**Picking one of the crystals that contain carbon by its shear modulus**

We have 15 crystals that contain carbon. We want one with a shear modulus of 33 GPa, give or take 6 GPa. Each candidate is calculated separately with PET-MAD-S 1.6 in UPET.

The next table shows one known value per candidate. It is the formation energy, taken from earlier calculations.

```
candidate   structure  formation energy (eV/atom)
Ge7C            P-43m                       0.289
HfC          P6_3/mmc                      -0.875
LaYB4C4          P4/m                      -0.562
GeSnPb2C2        P3m1                       1.027
Ti4TaW3C4          Cm                      -0.571
Zr2HfCN2       I4/mmm                      -1.728
ZrTa6C7          C2/m                      -0.786
Cu2SeC2SN2         Pm                       0.152
Nb2VCN2        I4/mmm                      -1.011
In2CS             R3m                       0.087
Hf2TiC2N         I4mm                      -1.414
Ta2C            P-31m                      -0.692
Ti2V2WC5          R3m                      -0.641
TiTa3C3           R3m                      -0.795
Ta2Nb2CN3        P3m1                      -1.027
```

Earlier work on crystals that contain carbon gives us a hint. If the formation energy is higher, the shear modulus is mostly lower. We follow this hint when choosing.

Let us begin with Cu2SeC2SN2. Its shear modulus is 16 GPa. The value lies below the target. The next candidate should have a lower formation energy. LaYB4C4 has -0.562 eV/atom, and it gives 94 GPa. By a straight line through the last two points, the target lies near -0.004 eV/atom in formation energy. In2CS (0.087 eV/atom) is nearest and gives 32 GPa. This is the crystal we were looking for. The search stops here.